For Si2Sn (C2/m), the formation energy should reach 0.068 eV/atom, within 0.004 eV/atom. The task is to find the share of Si replaced by Ge at which this happens. Each run is an r2SCAN calculation in the unnamed code. Runs are possible only at the following settings: 0, 25, 50, 75 and 100 %.

The search begins at 50 %. Here the result is 0.079 eV/atom. This value is too high. One run does not show which way to go. So a second run is made at 25 %. It gives 0.093 eV/atom.

I drew a straight line through the last two results. It meets the target at about 70 %. The nearest setting is 75 %, which gives 0.061 eV/atom. Between 50 % and 75 % there is no further setting. The target of 0.068 eV/atom lies between their two results. Still, both are outside the tolerance. Of the two, 75 % comes closest with 0.061 eV/atom. A linear estimate gives about 65 % for the target.